Task: find, among 10 crystals of space group Cm, a crystal whose mean nearest-neighbour distance is 2.07 Å (tolerance 0.03 Å). Method: PBEsol, program: VASP, one candidate per run.

The candidates, with their known mean atomic mass:

```
candidate       mean atomic mass (u)
Al5Ga3As8                       59.0
Y3AlN4                          43.7
SnPb                           163.0
ScAl2B5As8                      47.0
In2Sn2Se5                       95.8
AlIn2Sb3                       103.7
Hf2TaNbWC5                      87.5
Mg2ZnCd3Te2Se4                  85.2
In2B5Sb5P2                      68.2
Zn4CdO5                         45.4
```

The choice is guided by earlier results for crystals of space group Cm: in these, a higher mean atomic mass mostly comes with a larger mean nearest-neighbour distance.

We start with In2Sn2Se5. The result is 2.75 Å.

The last result is too high, so the next candidate has a lower mean atomic mass: Y3AlN4, with 43.7 u. It gives 2.08 Å.

The result is within the tolerance, so this is the crystal that was looked for.